**Pressure needed for a given maximum atomic spin moment in TiPtTe2Se2 (P-3m1)**

We look for the pressure that brings the maximum atomic spin moment of TiPtTe2Se2 (P-3m1) to 0.296 μB, within 0.007 μB, using HSE06 calculations in VASP. Before these calculations, each structure was relaxed with rev-vdW-DF2. The accessible settings are limited to 0, 1, 2, 3 and 4 GPa.

Starting at 0 GPa, the result is 0.194 μB. An extreme setting was tried first, and its value is too low. The search therefore moves to the remaining side, starting with 1 GPa, which yields 0.219 μB. A straight line through the last two runs reaches the target at about 4.1 GPa. The nearest available setting is 4 GPa, which gives 0.325 μB. The last two runs give a linear estimate of about 3.2 GPa. At 3 GPa, the nearest available setting, the result is 0.295 μB. This lies within the tolerance of the target, so no further run is needed. Total: four runs.

Every run made so far is collected below, earliest first.

| pressure (GPa) | max. spin moment of an atom (μB) |
|---|---|
| 0 | 0.194 |
| 1 | 0.219 |
| 4 | 0.325 |
| 3 | 0.295 |